Selecting one of the crystals that contain tin by its density

Which of 15 crystals that contain tin has a density of 9.03 g/cm³, within 0.20 g/cm³? To answer this, we calculate the density of one candidate after another with PET-OMAD-S in UPET. The known values of the mean atomic mass for the candidates are given in the following table.

| candidate | structure | mean atomic mass (u) |
|---|---|---|
| SnGeSiC | Pmm2 | 57.86 |
| GaCu6Sn | Pmm2 | 71.21 |
| Sr2TiSnO6 | P4/mmm | 43.78 |
| Cu2HgSnTe4 | I-42m | 119.60 |
| SnPb3Se4 | Pm-3m | 132.02 |
| Mg2GeSnN4 | Pc | 37.00 |
| Ge3SnTe4 | C2/m | 105.88 |
| Ge2SnPb | P3m1 | 117.79 |
| Si5Ge4Sn | R3m | 54.97 |
| Ag3Au3Sn2 | Pmm2 | 143.99 |
| Ca2AgSn | Amm2 | 76.68 |
| AlCu6Sn | Pmm2 | 65.87 |
| Si3GeSnC3 | P3m1 | 38.95 |
| ZrSnS4 | I-4 | 56.36 |
| ScNbSn4 | F222 | 102.12 |

Earlier results for crystals that contain tin show that those with a higher mean atomic mass mostly have a higher density as well. This guides the choice of the next candidate.

Starting with AlCu6Sn, we obtain 8.49 g/cm³. The value lies below the target, which points to a crystal with a higher mean atomic mass. For GaCu6Sn, with 71.21 u, the result is 9.16 g/cm³. This crystal is therefore the one sought, and the search ends here.